Task: among 14 crystals of space group C2/m, find one whose maximum zone-centre phonon frequency without LO shift is 164.1 cm⁻¹, within 20.0 cm⁻¹. Candidates are computed one after another. We use MACE-MPA-0 in MACE 0.3.16. The volumes per atom below are taken from earlier calculations, one per candidate.

<table>
<tr><th>candidate</th><th>volume per atom (Å³)</th></tr>
<tr><td>Y3Sc2GaN6</td><td>12.969</td></tr>
<tr><td>Ta2S5</td><td>30.544</td></tr>
<tr><td>KLaC2O6</td><td>14.813</td></tr>
<tr><td>VCrPt4</td><td>14.716</td></tr>
<tr><td>Ti2Nb5</td><td>17.955</td></tr>
<tr><td>Zr3CN2</td><td>12.463</td></tr>
<tr><td>IrRu3O8</td><td>10.997</td></tr>
<tr><td>RuSnPb2O6</td><td>13.402</td></tr>
<tr><td>Sc5InN6</td><td>11.691</td></tr>
<tr><td>Nb2V4N3</td><td>11.672</td></tr>
<tr><td>InCo2</td><td>14.250</td></tr>
<tr><td>MnCoGe2</td><td>13.642</td></tr>
<tr><td>Zr4HfN5</td><td>12.127</td></tr>
<tr><td>Co2PdPt</td><td>13.609</td></tr>
</table>

Among crystals of space group C2/m, a larger volume per atom mostly goes with a lower maximum zone-centre phonon frequency without LO shift. Earlier results show this. We use it to pick the next candidate.

1. First candidate: Co2PdPt, with a maximum zone-centre phonon frequency without LO shift of 214.3 cm⁻¹.
2. This is too high. So a crystal with a larger volume per atom comes next. That is InCo2, with a volume per atom of 14.250 Å³. It gives 188.4 cm⁻¹.
3. The value is too high. We choose VCrPt4, whose volume per atom is larger, at 14.716 Å³. It returns 241.4 cm⁻¹.
4. VCrPt4 did not behave as expected. Its value moved away from the target. The volume per atom alone does not decide the result. We continue. As the result is too high, the search moves to a larger volume per atom, choosing Ti2Nb5 (17.955 Å³). This gives 173.2 cm⁻¹.

The result meets 164.1 cm⁻¹. So this crystal is the answer.